Finding the strain along [110] under uniaxial stress that gives SiCO4 (I4_1md) the wanted effective hole mass

The question here is at which strain along [110] under uniaxial stress the effective hole mass of SiCO4 (I4_1md) reaches 1.94 mₑ, within 0.02 mₑ. I answer it with calculations using PBEsol in VASP. The calculations can be set up at -2.4, -1.2, 0, +1.2 and +2.4 %, and at no other settings.

Starting at 0 %, the calculation gives 2.10 mₑ. The result lies above the target, and the direction is not yet known. A run at -1.2 % gives 2.00 mₑ. A linear estimate from the last two points puts the target near -1.9 %. I run at -2.4 %, the closest setting, and get 1.91 mₑ. Result: no suitable setting. -2.4 % and -1.2 % are adjacent, and the target of 1.94 mₑ falls between their values, though neither is within the tolerance. Of the two, -2.4 % is closer, giving 1.91 mₑ. Linear interpolation suggests the target would be met at about -2.0 %.